Choice of pressure for a target elastic constant C11 in NiSi2 (fluorite)

I ask at which pressure the elastic constant C11 of NiSi2 (fluorite) reaches 237.97 GPa, within 4.00 GPa, and answer it with PBEsol calculations in VASP. Only the settings 0, 4, 8, 12 and 16 GPa are open to calculation.

I start at 0 GPa and obtain 198.26 GPa.

The first run used a setting at one end of the available range, and its result was too low. Only the settings on one side of it are left, so I run 8 GPa next. It gives 237.82 GPa.

This result lies close enough to 237.97 GPa, and the search ends after two runs.